This entry records a search among 12 crystals that contain cadmium for one with a formation energy of −0.4983 eV/atom, within 0.0800 eV/atom. Candidates are calculated one after another with r2SCAN, using GPAW 26.7.0. For each candidate, the mean atomic mass is known in advance:

```
candidate     structure  mean atomic mass (u)
Cd6TeSe5             Cm                 99.74
Mg3Be3Cd2S8        Cmm2                 36.33
MgZn2CdO4            Pm                 41.43
Ti3Cd2O8           R-3m                 38.19
HfCd2SnO6          C2/m                 61.80
CdAg2SnS4         I-42m                 71.89
CdPbTe2             R3m                143.70
BaCd2P2           P-3m1                 84.82
In2CdSnP4         I-42m                 73.08
Cd2Sn2TeS3         Pmmm                 85.75
LiLaCdSb2          Pmmm                100.36
Cd2Ge2Bi2AsP         P1                111.74
```

Earlier results for crystals that contain cadmium show that those with a higher mean atomic mass mostly have a higher formation energy, which guides the choice of candidate. The first candidate is HfCd2SnO6, with a formation energy of −2.1869 eV/atom. The value is below the target. The next candidate has a higher mean atomic mass: CdPbTe2, at 143.70 u, which gives −0.3936 eV/atom. Since this lies above the target, the next candidate is Cd2Ge2Bi2AsP, with a lower mean atomic mass of 111.74 u. It gives 0.0268 eV/atom. The result for Cd2Ge2Bi2AsP moved away from the target, against the rule of thumb, so the mean atomic mass is not all that counts. As the result is too high, the search moves to a lower mean atomic mass, choosing Cd2Sn2TeS3 (85.75 u). This gives −0.4585 eV/atom. The search is complete after four runs, as this is the crystal sought.